For NaSnP (P6_3mc), we want to find the biaxial strain in the (10-10) plane at which the minimum direct gap comes to 1.61 eV, within 0.01 eV. We answer this with calculations using HSE06 in VASP. The crystal structures used here were relaxed beforehand with a different method, PBE. Before we look for an answer, keep in mind that calculations can only be run at a fixed set of settings, namely 0, +1, +2 and +3 %.

The search starts at +2 %, where the result is 1.55 eV. So far the value is too low. To learn which way to move, we need a second point, and we take it at +3 %. The result is 1.48 eV. The last two runs define a straight line, and that line reaches the target near +1.1 %. The closest setting on offer is +1 %. It gives 1.61 eV. That result lies within the tolerance, and we can stop here. The search took three runs.